**Which of the crystals of space group R3m has the wanted elastic constant C12**

Among 12 crystals of space group R3m, we look for one whose elastic constant C12 is 27.25 GPa, allowing 4.00 GPa. Each candidate's elastic constant C12 is calculated in turn using PET-OMat-S in UPET 0.3.1. Each candidate has already had its volume per atom calculated, and these earlier results are summarised below.

```
candidate	volume per atom (Å³)
Ga3In4P7	24.035
Co3Ni3Ru	11.398
BaHfCCl	21.042
In5SbAs3P	30.324
Y4GaN5	17.126
RuPbP2	23.188
GaInAsP	25.130
MgGeAsP	24.489
Ta2CoNiSi2	14.969
Al2CoCu	13.347
Mg5TeSe2S2	26.704
Al5Sb2As2P	25.510
```

Within crystals of space group R3m, those with a larger volume per atom have in earlier results mostly shown a lower elastic constant C12, so the volume per atom serves as a guide when choosing among the candidates.

For the first candidate, Mg5TeSe2S2, the calculation gives 35.77 GPa. That is too high, so the next candidate should have a larger volume per atom: In5SbAs3P, with 30.324 Å³, which gives 29.83 GPa. The search is thus finished after two runs, since this crystal is the one we set out to find.